### Selecting from crystals of space group P3m1 a crystal with a required volume per atom

Which of 12 crystals of space group P3m1 has a volume per atom of 12.03 Å³, within 0.60 Å³? To find out, the volume per atom was calculated for one candidate after another with PBEsol in VASP 6.6.1. For each candidate, the known mean atomic mass is shown in the table below.

| candidate | mean atomic mass (u) |
|---|---|
| CaBeBC | 17.98 |
| ScAl2As3 | 53.95 |
| MgSe | 51.64 |
| PtSeS | 102.04 |
| MgPb2S3 | 89.15 |
| ZnCd7S8 | 69.30 |
| BiTeI | 154.49 |
| GaInN2 | 53.14 |
| SnSeS | 76.58 |
| NaLiZnS2 | 31.89 |
| HfTeSe | 128.35 |
| AlIn7N8 | 58.92 |

Earlier results for crystals of space group P3m1 show that those with a higher mean atomic mass mostly have a larger volume per atom, and this was used to guide the choice of candidates.

The calculation for BiTeI, the first candidate, gives 37.28 Å³.

The value is above the target, so the next candidate has a lower mean atomic mass. This is CaBeBC (17.98 u), which gives 11.88 Å³.

This is within the tolerance, so this crystal is the one that was being looked for.